**Finding the pressure that gives CaMg2Sb2 (P-3m1) its wanted band gap**

This search targets a band gap of 1.197 eV, within 0.020 eV, for CaMg2Sb2 (P-3m1). The variable is the pressure, and G0W0@PBE calculations in VASP supply each value. All calculations start from structures that PBEsol had already relaxed. Runs are available at 0, 2, 4, 6 and 8 GPa and at no other settings.

Starting at 0 GPa, we find 1.457 eV. With the first run at the edge of the range and its value too high, every remaining candidate lies on one side. The search turns to 4 GPa and obtains 1.287 eV. From the last two runs, a linear estimate gives about 6.1 GPa. The nearest setting we can use is 6 GPa, which yields 1.208 eV. The value now falls within the tolerance, which ends the search after three runs.